Which of these 12 crystals of space group P-4m2 has a minimum optical phonon frequency of 91.43 cm⁻¹, give or take 4.00 cm⁻¹? One candidate at a time, PET-OMat-S calculations in UPET answer that. Here is the bulk modulus for each candidate, taken from earlier calculations:

```json
[
  {"candidate": "Mn3Fe3Pt2", "bulk modulus (GPa)": 111},
  {"candidate": "Sc2Fe3Ru3C2", "bulk modulus (GPa)": 167},
  {"candidate": "RuW7", "bulk modulus (GPa)": 278},
  {"candidate": "Si11Sn", "bulk modulus (GPa)": 80},
  {"candidate": "LiAgPbN2", "bulk modulus (GPa)": 70},
  {"candidate": "TaPt2Mo5", "bulk modulus (GPa)": 240},
  {"candidate": "HgCdTe2", "bulk modulus (GPa)": 33},
  {"candidate": "AlFeNi3Pd3", "bulk modulus (GPa)": 152},
  {"candidate": "Sc2Co3Ru3C2", "bulk modulus (GPa)": 210},
  {"candidate": "Li2VTe2", "bulk modulus (GPa)": 24},
  {"candidate": "Zr8N5", "bulk modulus (GPa)": 164},
  {"candidate": "Al2CO", "bulk modulus (GPa)": 150}
]
```

Earlier results for crystals of space group P-4m2 show that those with a higher bulk modulus mostly have a higher minimum optical phonon frequency, which helps guide the choice. A first run on HgCdTe2 yields 26.49 cm⁻¹. Since the result is below the target, I picked Mn3Fe3Pt2, with a higher bulk modulus of 111 GPa, and got 91.62 cm⁻¹. It falls within the tolerance, so the crystal has been found.